Share of Ti replaced by Nb needed to reach a target lattice parameter a in TiH2 (fluorite)

The task is to find the share of Ti replaced by Nb at which TiH2 (fluorite) has a lattice parameter a of 4.4493 Å, to within 0.0070 Å. The calculations use PBEsol in VASP. The data set covers the settings 0, 25, 50, 75 and 100 % and no others.

A first calculation at 0 % yields 4.3763 Å. Run one used an extreme setting and fell short of the target. With only one direction left to try, 25 % came next and gave 4.4130 Å.

Drawing a straight line through the last two points gives about 50 % for the target. The nearest setting we can use is 50 %. It gives 4.4472 Å. This is close enough to 4.4493 Å to stop, after three runs in total.